For Ga2BAs2P (Imm2), the biaxial strain in the (001) plane is sought at which the mean nearest-neighbour distance comes to 2.1991 Å (within 0.0010 Å). The runs use PET-OMat-S in UPET 0.3.1. Only the settings 0, +1, +2 and +3 % are available for runs.

A first run at +1 % yields 2.2063 Å. So far the value is too high, and stretching a crystal usually moves its atoms apart. Hence the next run uses 0 %. Result: 2.1985 Å. That is within the tolerance. The search stops here, after two runs. Interpolating between the runs gives about +0.08 % for exactly 2.1991 Å.